# Using biaxial strain in its plane to steer BiSBr (single layer) toward a chosen mean nearest-neighbour distance

We look for the biaxial strain in its plane that brings the mean nearest-neighbour distance of BiSBr (single layer) to 2.875 Å, within 0.001 Å, calculating each setting with PBE in CP2K 2026.2. Only the settings -1.5, -0.75, 0, +0.75 and +1.5 % are available, so the search is limited to these values.

The first run, at 0 %, gives 2.868 Å. So far the result is too low. We know that stretching a crystal usually moves its atoms apart, so the next run uses +0.75 %. It gives 2.872 Å. A linear estimate based on the last two runs gives +1.31 %. Next is +1.5 %, the closest available setting, with a result of 2.876 Å. That is within the tolerance, and the search ends after three runs.